**A crystal with the wanted density among crystals that contain antimony**

Using GPAW with r2SCAN, candidates among 11 crystals that contain antimony are calculated one by one until one has a density of 5.346 g/cm³, within 0.200 g/cm³.

Known mean atomic masses of the candidates:

| candidate | mean atomic mass (u) |
|---|---|
| GaIn4Sb5 (Imm2) | 113.8 |
| KMgSb (P4/nmm) | 61.7 |
| AlGaIn2Sb4 (Pmm2) | 101.7 |
| Al2B3Sb5 (C2) | 69.5 |
| GaSb (P4/mmm) | 95.7 |
| NaHgSb (P4/nmm) | 115.1 |
| CdSb (P4/mmm) | 117.1 |
| Na3Sb (Pmm2) | 47.7 |
| LaPd2Sb2 (P4/nmm) | 119.1 |
| AlBSb2 (R3m) | 70.3 |
| B3Sb2As (P3m1) | 58.5 |

Earlier results for crystals that contain antimony show that those with a higher mean atomic mass mostly have a higher density. This guides the choice.

Starting with GaIn4Sb5, the density comes out at 5.627 g/cm³. To bring the value down, AlGaIn2Sb4 is chosen (mean atomic mass 101.7 u, lower). Result: 5.291 g/cm³. Close enough to 5.346 g/cm³, so this crystal is the answer. Stopped after two runs.